# NiBiO3 (R3c): volume per atom against biaxial strain in the (0001) plane

NiBiO3 (R3c): which biaxial strain in the (0001) plane gives a volume per atom of 11.026 Å³, to within 0.010 Å³? Calculations with PET-OMAD-S in UPET should answer this. The available settings are -1, -0.5, 0, +0.5 and +1 %. No runs are possible between or beyond them.

Run 1, at 0 %, gives 11.114 Å³. −1 % next, because the value is too high and stretching a crystal usually gives it more volume. Result: 11.006 Å³. Between −1 % and 0 % the target must be crossed, so −0.5 % next. Result: 11.062 Å³. Search ended without a match. The target (11.026 Å³) falls between the results for −1 % and −0.5 %, which are adjacent settings, yet both are outside tolerance. −1 % comes nearest with 11.006 Å³. Linear interpolation puts the target at roughly −0.82 %.